This section determines, by GLLB-SC calculations in GPAW 26.7.0, the strain along [0001] under uniaxial stress that brings the minimum direct gap of ZnSiN2 (P3m1) to 1.96 eV within 0.01 eV. Crystal structures were relaxed beforehand with PBEsol. Calculations are available only at the following settings: -1, -0.5, 0, +0.5 and +1 %.

Run 1: at +1 %, result 1.86 eV. With 0 %, the next run gives 1.92 eV. This setting was chosen because the first run, made at the outermost available setting, gave a value below the target, which leaves settings on one side only.

Assuming a straight line through the last two results, the target lies near −0.67 %. The run is made at the closest available setting, −0.5 %, and gives 1.94 eV. From the last two runs a linear estimate gives about −1.00 %, so the next run is at −1 %, the nearest setting to it. It returns 1.96 eV. The deviation from 1.96 eV is within the tolerance. The search is complete after four runs.